### Adjustment of the band gap of CaH2O2 (P-3m1) through the biaxial strain in the (0001) plane

For CaH2O2 (P-3m1), the biaxial strain in the (0001) plane is sought at which a band gap of 6.628 eV is obtained, with a tolerance of 0.010 eV. All runs were carried out with PBE0 in Quantum ESPRESSO. The geometries were not relaxed in these calculations but had been optimized earlier with PBE+D3(BJ). Runs are possible at -1.5, -0.75, 0, +0.75 and +1.5 % only, and no other settings were considered.

At 0 %, a value of 6.757 eV is obtained. The result exceeds the target. The direction of change cannot be inferred from one run alone, so a second run is made at +0.75 %. It gives 6.691 eV. The last two runs define a straight line that meets the target near +1.47 %. The closest setting that can be used is +1.5 %, which gives 6.624 eV. This result meets the target within the tolerance. The search was accordingly concluded, three runs having been made in all.